Adjustment of biaxial strain in its plane to set the electron affinity of BiSbTe3 (single layer)

The electron affinity of BiSbTe3 (single layer) was to be brought to 4.388 eV, within 0.020 eV, by choice of the biaxial strain in its plane. The runs used PBE in CP2K. The crystal structures had been relaxed with PBEsol beforehand. No runs were possible between or beyond the listed settings, which were -1, -0.5, 0, +0.5 and +1 %.

A first run at 0 % gave 4.298 eV. Too low so far. One run alone could not show the direction, and a second was made at +1 %, with 4.462 eV. The last two runs, joined by a straight line, met the target near +0.55 %. The next run used +0.5 %, as near as was available, and gave 4.381 eV. This was close enough to 4.388 eV, and the search was closed after three runs.